At which pressure does the density of MgAgAuSn (F-43m) reach 10.121 g/cm³, within 0.020 g/cm³? We answer this with PBEsol calculations in GPAW 26.7.0. The settings you can choose from are 0, 1.5, 3 and 4.5 GPa, and nothing in between can be run.

The calculation at 0 GPa comes out at 9.811 g/cm³. The current value is too low. We know that pressure raises the density. That points to 3 GPa as the next setting, and it gives 10.132 g/cm³. This is within the tolerance, so the search ends here. For exactly 10.121 g/cm³, interpolating between the runs gives a setting of about 2.90 GPa.